For Co2Cu3AuSn6 (P312), the strain along [11-20] under uniaxial stress is adjusted until the calculated volume per atom lies within 0.01 Å³ of 19.43 Å³. All runs use MACE-MPA-0 in MACE. Runs can be performed at 0, +1.2, +2.4 and +3.6 %, and at no other setting.

Starting at 0 %, the result is 19.23 Å³.

The current result is too low, and stretching a crystal usually gives it more volume. The search therefore moves to +2.4 %. Result: 19.37 Å³.

From the last two runs a linear estimate gives about +3.4 %, so the next run is at +3.6 %, the nearest setting to it. It returns 19.43 Å³.

The result, 19.43 Å³ at +3.6 %, lies within the tolerance. The search ends after three runs.